## Finding a crystal with a given minimum direct gap among crystals that contain tin

We look for a crystal among 14 crystals that contain tin whose minimum direct gap is 2.044 eV, to within 0.100 eV. Candidates are calculated one by one with PBE0@PBE in GPAW. The atomic positions and cell shapes were taken from a prior relaxation with PBE+D3(BJ).

Each candidate's mean atomic mass is known in advance and appears in the table below.

| candidate | structure | mean atomic mass (u) |
|---|---|---|
| BaSnF4 | P4/nmm | 55 |
| PtSnS4 | C2/m | 74 |
| PtSnSe2S2 | P2/m | 89 |
| GeSnSe2S2 | Pm | 69 |
| SnS2 | CdI2 type | 61 |
| ZnCdSn2O4 | P4mm | 60 |
| PtSnS4 | P2/m | 74 |
| MgSn3O4 | Cm | 56 |
| CdSnO2 | P4mm | 66 |
| SrSnO2 | P4mm | 60 |
| Sn4Se5S3 | P3m1 | 80 |
| HfSnCl8 | P2 | 58 |
| Sn5Se3S7 | P3m1 | 70 |
| Sn2BrN | Pmn2_1 | 83 |

In earlier results for crystals that contain tin, the minimum direct gap was mostly smaller when the mean atomic mass was higher. The next candidate is chosen with this in mind.

The search begins with PtSnS4 (P2/m), and the result is 2.284 eV. The value is too high, which points to a higher mean atomic mass. The next choice, Sn4Se5S3 at 80 u, yields 2.113 eV. The search therefore ends with this crystal.